Suppose a refractive index of 1.771 is required, within 0.050. Which of 15 crystals that contain titanium provides it? We calculate candidates one at a time, using Quantum ESPRESSO with PBE. For each candidate, the band gap from earlier calculations is listed here.

```
candidate     structure  band gap (eV)
La2TiZnO6           R-3          3.108
TiSi2O6              C2          4.163
CaTiO3             Amm2          2.405
ZrHfTi2O8          C222          2.229
Zr2HfTiO8         I-42m          3.438
La2MgTiO6           R-3          3.254
ZrTiO4          P-42_1m          2.330
TiO2           P4_2/nmc          2.556
Sr2TiSnO6          I4/m          2.826
HfTiO4          P-42_1m          2.294
TiCoSb     half-Heusler          1.067
TiO2             P3_121          3.368
Zr2HfTiO8          Cmmm          2.522
PbTiO3           I4/mcm          1.612
TiSnPb2O6           R3m          2.572
```

Earlier results for crystals that contain titanium show that those with a larger band gap mostly have a lower refractive index. This guides the choice of the next candidate. To start, we take ZrTiO4, which gives 2.498. To bring the result down, the search picks a crystal with a larger band gap: La2TiZnO6 (3.108 eV). It gives 2.363. Too high, then. Next is Zr2HfTiO8 (I-42m), whose band gap of 3.438 eV is larger, and it yields 2.351. To bring the value down, TiSi2O6 is calculated (band gap 4.163 eV, larger): 1.684. Taken together, the results so far and the rule that guided the search place the wanted crystal at a band gap between 3.438 eV and 4.163 eV. None of the untried candidates falls in that interval, so the search ends here without a match. The closest result was that of TiSi2O6, at 1.684.